This search sought the strain along [001] under uniaxial stress giving MgZnO2 (P4mm) a volume per atom of 9.50 Å³, within 0.01 Å³. All runs used PET-OMAD-S with UPET. Runs were possible only at -1.5, -0.75, 0, +0.75 and +1.5 %.

Run 1 was made at +1.5 % and gave 9.61 Å³. The last value came out too high. As stretching a crystal usually gives it more volume, the appropriate side was clear, and 0 % produced 9.55 Å³. From a straight line through the last two points, the target lay at about -1.25 %. A run at the nearest available setting, -1.5 %, returned 9.50 Å³. This was close enough to 9.50 Å³ to end the search. In total it took three runs.